Target: a lattice parameter a of 3.055 Å for WN (WC type), to within 0.020 Å. Variable: share of N replaced by P. Calculations: PBEsol, VASP 6.6.1. Calculations are available only at 0, 33.3, 66.7, 83.3 and 100 %.

At 0 %, the calculation yields 2.838 Å. Run 1 was placed at a boundary setting and returned a value below the target. All remaining candidates lie on one side of it. The next run, at 66.7 %, returned 3.113 Å. The target lies between the results at 0 % and 66.7 %, so the next run is at 33.3 %, between the two. It gives 2.996 Å. No setting meets the tolerance. The neighbouring settings 33.3 % and 66.7 % bracket the target 3.055 Å, but neither result is close enough. The closest is 66.7 %, with 3.113 Å. Linear interpolation between the two results reaches the target at about 50 %.